### Screening crystals that contain copper by density

The aim is to find, among 14 crystals that contain copper, a crystal whose density comes to 8.4 g/cm³ within 0.2 g/cm³. The density of one candidate at a time is calculated with PET-OMAD-S in UPET. The following table lists the candidates together with their mean atomic masses, which were available beforehand.

<table>
<tr><th>candidate</th><th>mean atomic mass (u)</th></tr>
<tr><td>AlCu6Ge (Pmm2)</td><td>60.11</td></tr>
<tr><td>In4Cu2AsPSe4 (C222)</td><td>84.01</td></tr>
<tr><td>Al8CuAg3 (C222)</td><td>50.25</td></tr>
<tr><td>CuSbS2 (Amm2)</td><td>62.36</td></tr>
<tr><td>ZnCd3Cu4Ag4 (Pmm2)</td><td>90.69</td></tr>
<tr><td>CuO (P4_2/mmc)</td><td>39.77</td></tr>
<tr><td>NaCuCl2 (R-3m)</td><td>39.36</td></tr>
<tr><td>CaCuP (P6_3/mmc)</td><td>44.87</td></tr>
<tr><td>In7Cu2Ag2Au (P2)</td><td>111.96</td></tr>
<tr><td>Ni2Cu3 (I4/mmm)</td><td>61.60</td></tr>
<tr><td>In2Cu3Sb (Amm2)</td><td>90.34</td></tr>
<tr><td>InCuPd2 (P-6m2)</td><td>97.80</td></tr>
<tr><td>Al2CuAgS4 (I-4)</td><td>44.20</td></tr>
<tr><td>Al2Cu (I4_1/amd)</td><td>39.17</td></tr>
</table>

Since earlier results for crystals that contain copper show that those with a higher mean atomic mass mostly also have a higher density, the mean atomic mass served as a guide in choosing the next candidate. The search begins with CuO, and the calculation gives 6.2 g/cm³. The result is too low. A crystal with a higher mean atomic mass is chosen next, namely Ni2Cu3, with 61.60 u, and the calculation gives 9.4 g/cm³. A linear estimate from the last two results suggests a mean atomic mass of about 54.78 u. Among the crystals not yet calculated, Al8CuAg3 is the closest, at 50.25 u, and its result is 5.0 g/cm³. According to a linear estimate based on the last two results, a mean atomic mass of about 59.02 u should meet the target. Of the remaining candidates, AlCu6Ge lies closest at 60.11 u, and the calculation returns 8.3 g/cm³. This crystal is therefore the one the search was looking for, found after four runs.